# Search for a specified electron affinity among films with (010) faces

This memo describes a search among 10 films with (010) faces for one with an electron affinity of 4.36 eV, within 0.03 eV. Candidates are calculated one by one with PBEsol in VASP 6.6.1.

Values of the band gap from earlier calculations are available for all candidates and are tabulated below.

| candidate | crystal structure | film | band gap (eV) |
|---|---|---|---|
| MgZn2CdS4(010) | Cm | 7.8 Å | 2.515 |
| AlIn3As2P2(010) | Cm | 10.4 Å | 0.873 |
| AlIn4As2P3(010) | Cm | 4.2 Å | 1.692 |
| Al2InP3(010) | Imm2 | 5.9 Å | 0.335 |
| Al2GaIn2P5(010) | Cm | 7.9 Å | 1.313 |
| GaInAsP(010) | Pm | 10.2 Å | 0.929 |
| Ag2Te(010) | P2_1/c | 6.6 Å | 0.479 |
| Zn2CdHg3Te6(010) | Cm | 20.1 Å | 0.619 |
| ZrTiO4(010) | P2_1/m | 7.7 Å | 3.780 |
| Al3GaP4(010) | Cm | 7.7 Å | 1.794 |

Earlier results for films with (010) faces show that those with a larger band gap mostly have a smaller electron affinity. This guides the choice of the next candidate.

1. The first candidate is ZrTiO4(010), whose electron affinity comes out as 3.64 eV.
2. With the result too low, a candidate with a smaller band gap is selected, namely Al3GaP4(010) at 1.794 eV. It yields 4.00 eV.
3. To raise the result, the next crystal has a smaller band gap: GaInAsP(010), at 0.929 eV. Its calculation gives 4.14 eV.
4. Since the result falls short of the target, the next candidate should have a smaller band gap. This is Ag2Te(010) (0.479 eV), which gives 4.37 eV.

This is the crystal in question, and no further candidates are examined.